Among 11 crystals of space group Cm, one with a formation energy of 0.2560 eV/atom is sought. The tolerance is 0.0400 eV/atom. Candidates are calculated one after the other with r2SCAN in the unnamed code.

The mean atomic mass of every candidate is already known. It is listed below.

```
candidate      mean atomic mass (u)
SiSnPb8                      180.44
Si3Ge4Sn2C                    62.42
In5As4P                       90.48
Ga7Sb4As3                     85.70
AlGa2In3Sb6                  103.45
Al2AsP                        39.96
AlGa2In3P6                    58.06
Ag10P2S8I3Cl                  75.55
Zn4Cd2TeSe2S3                 72.34
Ag10P2S8ICl3                  67.93
HfTi2WO8                      48.84
```

Among crystals of space group Cm, a higher mean atomic mass mostly goes with a higher formation energy. Earlier results show this. The choice of candidate follows from it.

The search starts with Ga7Sb4As3. The result is -0.3034 eV/atom.

Too low. The next pick is AlGa2In3Sb6, whose mean atomic mass is higher, at 103.45 u. The result is -0.2177 eV/atom.

The value falls short. A higher mean atomic mass should help. SiSnPb8 has 180.44 u and gives 0.2183 eV/atom.

That is the crystal looked for. No further candidates are needed.